# Matching the in-plane stress of Al3Pd5 (Pbam) to a target value through the biaxial strain in the (010) plane

The biaxial strain in the (010) plane at which the in-plane stress of Al3Pd5 (Pbam) reaches 3.52 GPa, within 0.80 GPa, is sought by calculations with PBEsol in VASP. Calculations are available for -3, -1.5, +1.5 and +3 % only.

The first calculation, at −3 %, results in −9.88 GPa. So far the value is too low. −1.5 % is tried next, since more stretching needs more tensile stress. It gives −4.76 GPa. A straight line through the last two runs reaches the target at about +0.9 %. The nearest available setting, +1.5 %, gives 3.81 GPa. This result lies within the tolerance, so no further runs are made.